### The mean nearest-neighbour distance of GeS2 (P4_2/nmc) as a function of biaxial strain in the (001) plane

Using LDA in SIESTA, we looked for the biaxial strain in the (001) plane at which the mean nearest-neighbour distance of GeS2 (P4_2/nmc) comes to 2.2385 Å, allowing a deviation of 0.0020 Å. The available runs are restricted to -4.5, -3, -1.5 and 0 %, and intermediate settings were not computed.

We started at 0 %, which gives 2.2546 Å.

The value so far is too high, and since stretching a crystal usually moves its atoms apart, the next run moved to -1.5 %, which gave 2.2430 Å.

Since the value moved toward the target without reaching it, we went on to -4.5 %, which yields 2.2209 Å.

Between -4.5 % and -1.5 % the value passes the target, so -3 % is chosen next. The result is 2.2317 Å.

The search ends without a match. The settings -3 % and -1.5 % are neighbours, and the target of 2.2385 Å falls between their results, yet both miss the tolerance. The closest result, 2.2430 Å, comes from -1.5 %. Interpolating linearly between the two suggests about -2.1 %.